The question now is which of 12 crystals that contain germanium has a band gap of 0.5 eV, to within 0.1 eV. I calculate the band gap with PBEsol in GPAW, one candidate at a time. These values rest on structures that had already been relaxed, using LDA rather than the present method. For every candidate the mean atomic mass is known in advance, as the following table shows.

| candidate | mean atomic mass (u) |
|---|---|
| FeSiGeO6 (P2) | 28 |
| SnGeSiC (P3m1) | 58 |
| Mg2HfGeO6 (R3) | 40 |
| SiGeSn2O8 (Immm) | 39 |
| GaSiGeO6 (P2) | 30 |
| ScGeSbTe4 (I-4m2) | 107 |
| Ni2SiGe (P2_1) | 55 |
| Cs2Ge2Br3Cl3 (Cm) | 76 |
| GaInCd3GeO8 (Cm) | 52 |
| ZrSiGe2O8 (Cmm2) | 33 |
| NbGe2 (I4/mmm) | 79 |
| Mg2TiGeO6 (R3) | 27 |

Within crystals that contain germanium, earlier results point to a trend: the mean atomic mass and the band gap mostly move in opposite directions. I choose the next candidate with this in mind. My first choice is GaSiGeO6, with a result of 0.0 eV. Since the value lies below the target, I choose a crystal with a lower mean atomic mass. This is Mg2TiGeO6 (27 u), which gives 3.4 eV. Too high, then. I move to FeSiGeO6, whose mean atomic mass is higher at 28 u, and get 0.5 eV. That is within the tolerance, so this is the crystal I was looking for.